A target Fermi velocity among crystals of two elements

Which of these 11 crystals of two elements has a Fermi velocity of 8.232 ×10⁵ m/s, within 0.400 ×10⁵ m/s? We find out by calculating one candidate after another with PBEsol in SIESTA 5.4.2.

The table lists the volume per atom of every candidate, taken from earlier calculations.

\begin{tabular}{lr}
\hline
candidate & volume per atom (Å³) \\
\hline
Cu3Pt (Cu3Au type) & 12.3 \\
PdSn (NiAs type) & 20.0 \\
AuPd3 (Cmmm) & 15.1 \\
SnP (zinc blende) & 29.3 \\
AuHg (NiAs type) & 22.4 \\
NbW3 (P2/m) & 16.1 \\
Hf2Zn (I4/mmm) & 18.8 \\
Na2F (CdI2 type) & 19.5 \\
TlPb (R-3m) & 29.9 \\
Nb2C (CdI2 type) & 13.8 \\
Au2Sn (I4/mmm) & 19.4 \\
\hline
\end{tabular}

In earlier results for crystals of two elements, volume per atom and Fermi velocity mostly rise together: a larger volume per atom, a higher Fermi velocity. That tells us where to look. The first run, for Cu3Pt, gives 5.397 ×10⁵ m/s. Too low, so we go to a larger volume per atom: NbW3 (16.1 Å³), which gives 7.771 ×10⁵ m/s. Too low. So next a crystal with a larger volume per atom: Hf2Zn, whose volume per atom is 18.8 Å³. It gives 3.881 ×10⁵ m/s. That is further off, although the volume per atom of Hf2Zn pointed the other way. So the volume per atom is only a guide. The search continues. Since that is too low, we pick a crystal with a larger volume per atom, namely AuHg at 22.4 Å³. It gives 12.015 ×10⁵ m/s. Join the last two results with a straight line and the target falls at a volume per atom near 20.7 Å³. We take PdSn, with 20.0 Å³, and get 8.074 ×10⁵ m/s. That matches the target of 8.232 ×10⁵ m/s, so this crystal is the one, found after five runs.